## Search over biaxial strain in the (0001) plane for a chosen minimum optical phonon frequency of NiB (NiAs type)

Target: a minimum optical phonon frequency of 185 cm⁻¹ for NiB (NiAs type), within 1 cm⁻¹. Calculations with PET-OMat-S in UPET search over biaxial strain in the (0001) plane. Runs can be made at 0, +1, +2 and +3 % and at no other settings.

The search starts at 0 % and gets 201 cm⁻¹.
The first run used the extreme setting and gave a value that is too high, so only settings on one side remain. The next is +1 %, which gives 194 cm⁻¹.
The last two runs, joined by a straight line, point to about +2.3 %. +2 % is the closest available and gives 190 cm⁻¹.
A straight line through the last two runs reaches the target at about +3.2 %. The nearest available setting, +3 %, gives 185 cm⁻¹.
This is within tolerance of the target, 185 cm⁻¹, and the search ends after four runs.

The table below lists each run in the order it was made.

| strain (%) | min. optical phonon at Γ (cm⁻¹) |
|---|---|
| 0 | 201 |
| 1 | 194 |
| 2 | 190 |
| 3 | 185 |